**Which biaxial strain in the (0001) plane brings the density of Na2PdC2 (P-3m1) to a set value**

The task is to find the biaxial strain in the (0001) plane at which the density of Na2PdC2 (P-3m1) reaches 3.12 g/cm³, within 0.01 g/cm³. We answer it with PBEsol calculations in CP2K 2026.2. Calculations are available only at -2, -1, +1 and +2 %, so the answer has to be chosen from among these settings.

The search opens with a run at +1 %, which gives 3.17 g/cm³.

The result up to now is too high. It is known that stretching a crystal usually lowers its density, so the setting should be changed in that sense, and we therefore try +2 %, obtaining 3.11 g/cm³.

This meets the target of 3.12 g/cm³ within the tolerance, which ends the search.

Interpolating between the runs, we estimate that a value of exactly 3.12 g/cm³ would lie at about +1.83 %.